## A search among crystals of four elements for a given band gap

We searched among 13 crystals of four elements for one with a band gap of 2.1 eV, within 0.1 eV, calculating the band gap with PW91 in GPAW 26.7.0 for one candidate at a time. Prior to these calculations, the crystal structures were relaxed with PBEsol.

The mean atomic mass of each candidate is already known and is listed in the following table.

| candidate | structure | mean atomic mass (u) |
|---|---|---|
| ZrIr3Si3Ge | Pm | 103.10 |
| BaTi2PbO6 | Amm2 | 53.63 |
| Zn2HgSe2S | I-4m2 | 86.89 |
| HfSnPb2O6 | P4/mmm | 80.76 |
| TaNbAsP | Cm | 94.94 |
| Ba2SrTi3O9 | Amm2 | 43.32 |
| BaSrTi2O6 | P4mm | 41.67 |
| NiPtSiGe | Pm | 88.62 |
| Ni3PdSi3Ge | Pm | 54.92 |
| Mg2HgTe2Se | P3m1 | 97.23 |
| Sc2BiIO4 | P4/mmm | 61.22 |
| ZrPd3Si3Ge | Pm | 70.92 |
| Sc2GaInO6 | R3 | 37.04 |

Among crystals of four elements, earlier results indicate that a higher mean atomic mass is mostly accompanied by a smaller band gap. This relation was used to select the next candidate.

1. The initial calculation, for Sc2GaInO6, gives 3.4 eV.
2. As the value lies above the target, the search continued with Sc2BiIO4, which has a higher mean atomic mass of 61.22 u and gives 1.9 eV.
3. Going by a linear estimate through the last two results, the target lies at a mean atomic mass near 58.00 u. Among the remaining crystals, Ni3PdSi3Ge is closest with 54.92 u, and it gives 0.0 eV.
4. Contrary to the rule of thumb, the result for Ni3PdSi3Ge moved away from the target, indicating that the mean atomic mass is not the sole factor, and the search continued with the remaining candidates. As the value lies below the target, the search continued with Ba2SrTi3O9, which has a lower mean atomic mass of 43.32 u and gives 2.1 eV.

With agreement within the tolerance, this crystal is the one sought, found after four runs.